**Al2Ga3InSb6 (Cm): reaching a set volume per atom by adjusting strain along [010] under uniaxial stress**

My target is a volume per atom of 29.66 Å³ for Al2Ga3InSb6 (Cm), with a tolerance of 0.02 Å³. I vary the strain along [010] under uniaxial stress and calculate each setting with PBEsol in VASP 6.6.1. I can only run calculations at the following settings: -2.4, -1.6, -0.8 and 0 %.

My first calculation was at -2.4 %. The result is 29.42 Å³. The value so far was too low. Since stretching a crystal usually gives it more volume, I moved to -0.8 %, on the side this points to, and obtained 29.67 Å³. Since this is within the tolerance, no further runs were needed.